Here we search among 9 films that contain titanium for a crystal with a density of states near the Fermi level of 0.718 states/eV per atom, give or take 0.040 states/eV per atom. Each candidate is calculated separately with r2SCAN+SOC in the unnamed code. The table below lists the mean nearest-neighbour distance of all candidates, taken from calculations done earlier.

| candidate | crystal structure | film | mean nearest-neighbour distance (Å) |
|---|---|---|---|
| HfTi4N4(001) | I4/m | 6.3 Å | 2.0566 |
| Ti3Sn(10-11) | P6_3/mmc | 10.3 Å | 2.7628 |
| TiReSi(10-10) | – | 8 Å, Re at the surface | 2.4799 |
| Hf2TiCN2(001) | I4/mmm | 20.6 Å | 2.1892 |
| TiMo(010) | Cmmm | 7.0 Å | 2.6622 |
| TiRu2Si(110) | Heusler | 18.9 Å | 2.5517 |
| TiMo8(100) | I4/mmm | 9.4 Å | 2.6109 |
| Ti2ReMoSi2(10-10) | – | 8 Å, Mo at the surface | 2.4814 |
| Ti2ReWSi2(10-10) | – | 8 Å, W at the surface | 2.4900 |

We can let earlier results guide the search. Among films that contain titanium, those with a larger mean nearest-neighbour distance have mostly also shown a higher density of states near the Fermi level.

To get started, we calculate TiMo(010) and obtain 1.165 states/eV per atom. This is too high, so we next try a crystal with a smaller mean nearest-neighbour distance: TiReSi(10-10), whose mean nearest-neighbour distance is 2.4799 Å. It gives 0.702 states/eV per atom. That is close enough to 0.718 states/eV per atom, which makes this crystal the one we wanted. We needed two runs to find it.